## Finding the share of Ba replaced by Sr at which BaO2 (I4/mmm) reaches the wanted mean nearest-neighbour distance

At what share of Ba replaced by Sr does BaO2 (I4/mmm) reach a mean nearest-neighbour distance of 1.8541 Å, to within 0.0010 Å? I run PBEsol calculations in the unnamed plane-wave code to answer that. Keep in mind that the setup allows 0, 25, 50, 75 and 100 % and nothing else.

Starting at 0 %, I get a value of 1.8603 Å. The first run was made at an extreme of the available settings, and the value obtained was too high. Only the settings on one side therefore remain, and 25 % is taken next. It gives 1.8558 Å. The last step goes the right way but not far enough, so I move on to 50 %. It gives 1.8509 Å. Although 1.8541 Å falls between the results for the neighbouring settings 25 % and 50 %, neither of them comes within the tolerance, so the search ends without a match. Of the two, 25 % comes closest with 1.8558 Å, and interpolating linearly between them puts the target near 34 %.